Screening crystals that contain tin for a specified minimum direct gap

Among 13 crystals that contain tin, one with a minimum direct gap of 2.1 eV, within 0.1 eV, was to be found. Candidates were calculated one at a time with HSE06@PBE in GPAW. The crystal structures had been relaxed with rev-vdW-DF2 before these calculations were made.

For each candidate, the mean atomic mass, which was known beforehand, is given in the following table.

```
candidate         mean atomic mass (u)
CdSnO2 (Cm)                       65.8
BaSnO2 (Pma2)                     72.0
MgSn3O4 (Amm2)                    55.6
SnPb3S4 (P4mm)                   108.6
BaSn2PbF8 (C2/m)                  61.2
SnBr2 (Pnma)                      92.8
CaSnO2 (P4mm)                     47.7
ZnGe2SnO4 (Cm)                    49.2
SnSe (Cmcm)                       98.8
SnPb7Se6S2 (Pm)                  131.7
Sn4TeSeS2 (Pm)                    93.2
Sn2S3O12 (R-3)                    30.9
CdSn5O6 (P4mm)                    66.8
```

Among crystals that contain tin, earlier results indicate that the minimum direct gap is mostly smaller where the mean atomic mass is higher. This served as a guide in the search. For MgSn3O4, the first candidate, the minimum direct gap came out as 3.0 eV. To bring the result down, CdSn5O6 was taken next, as its mean atomic mass of 66.8 u is higher. It gave 1.7 eV. A straight line through the last two results puts the target at a mean atomic mass of about 63.4 u. Of the candidates left, BaSn2PbF8 comes nearest (61.2 u), and it gave 5.1 eV. The result exceeded the target, and CdSnO2, whose mean atomic mass was 65.8 u, was chosen for its higher mean atomic mass. It gave 2.1 eV. The tolerance is met, so this is the crystal that was being looked for.